For Zr2HfSnO8 (Amm2), what shear strain between [001] and [100] gives a minimum direct gap of 3.057 eV within 0.007 eV? Calculations with PBEsol, done in GPAW, will tell us. The calculations can only be run at the following settings: 0, +2.25, +4.5 and +6.75 %.

A first run at 0 % returns 2.970 eV.

With the starting setting at one extreme and its result too low, the remaining options all lay in one direction. Following that direction, +4.5 % was run next and gave 3.055 eV.

This meets the target within the tolerance, and the search stops here. All together, two runs were made.